At which pressure does the mean nearest-neighbour distance of HfTiO4 (P-4m2) come to 1.9665 Å, within 0.0005 Å? This was answered with PET-MAD-S 1.6 calculations in UPET. Runs were possible only at 0, 3, 6, 9 and 12 GPa.

A first calculation at 3 GPa returned 1.9697 Å.

The last value came out too high. As pressure usually brings the atoms closer together, the appropriate side was clear, and 6 GPa produced 1.9668 Å.

As this lay within the tolerance, the search stopped here, having used two runs.